Selecting from crystals that contain iridium by mean nearest-neighbour distance

Which of 10 crystals that contain iridium has a mean nearest-neighbour distance of 1.98 Å, within 0.03 Å? The mean nearest-neighbour distance is calculated for one candidate at a time with revPBE in SIESTA.

Already available for all candidates is the mean atomic mass, listed here.

| candidate | structure | mean atomic mass (u) |
|---|---|---|
| Ni7IrSi4 | P-3m1 | 59.62 |
| Ir3WO8 | Cmmm | 74.04 |
| IrSn2 | fluorite | 143.21 |
| ZnIr2B2 | I4/mmm | 94.29 |
| PdIr3 | Cu3Au type | 170.77 |
| CuAgIrRu | P3m1 | 116.18 |
| IrRu | P4/mmm | 146.64 |
| Co3IrSi4 | R3 | 60.17 |
| TiIrO3 | R3c | 57.62 |
| Pt2Ir2Si3Ge | Pm | 116.44 |

Among crystals that contain iridium, a higher mean atomic mass has mostly gone with a larger mean nearest-neighbour distance in earlier results, and the search uses this as a guide. The first candidate is IrSn2, with a mean nearest-neighbour distance of 2.80 Å. Too high. Moving to a lower mean atomic mass, the next choice is TiIrO3 (57.62 u), which yields 2.00 Å. Since the result falls within the tolerance of the target, this crystal is the answer and the search ends.